The question for Sn (diamond) is at which biaxial strain in the (001) plane its strain normal to the plane reaches 0.526 %, within 0.100 %. We answer it with PBE+D3(BJ) calculations in CP2K 2026.2. Only the settings -1, -0.5, +0.5 and +1 % are available for runs.

The first run, at +0.5 %, gives -0.482 %.

Our current value was too low. Physics helps here: a crystal that is stretched in a plane usually gets thinner across it. That fixes the side of the next setting, -0.5 %, and the run there gave 0.496 %. This lies close enough to the target value of 0.526 %, so no further runs are needed.